AlGa2N3 (Imm2): biaxial strain in the (001) plane needed for a chosen maximum zone-centre phonon frequency without LO shift

Target: a maximum zone-centre phonon frequency without LO shift of 686.64 cm⁻¹ for AlGa2N3 (Imm2), within 0.70 cm⁻¹, to be reached by adjusting the biaxial strain in the (001) plane. Runs use PBEsol in the unnamed code. Calculations are available at 0, +0.5, +1 and +1.5 % and at no other settings.

The first run, at 0 %, gives 697.72 cm⁻¹. Since the first run was at the end of the range and already came out too high, the search can move in one direction only. +0.5 % gives 692.37 cm⁻¹. A straight line through the last two runs reaches the target at about +1.04 %. The nearest available setting is +1 %, which gives 687.08 cm⁻¹. Close enough to 686.64 cm⁻¹, and the search stops here.